For Al2SbAs (P-4m2), the question is which strain along [100] under uniaxial stress gives a mean nearest-neighbour distance of 2.5114 Å, with a tolerance of 0.0009 Å. The runs use LDA in CP2K. Calculations are available only at -3, -2, -1 and 0 %.

The first run, at -3 %, gives 2.4928 Å.

So far the value is too low. It is known that stretching a crystal usually moves its atoms apart, and this points to -1 % as the next setting. The calculation there gives 2.5050 Å.

By a linear estimate from the last two runs, the target lies at about 0.0 %. The closest setting that can be used is 0 %, and it gives 2.5116 Å.

This meets the target of 2.5114 Å within the tolerance, which ends the search.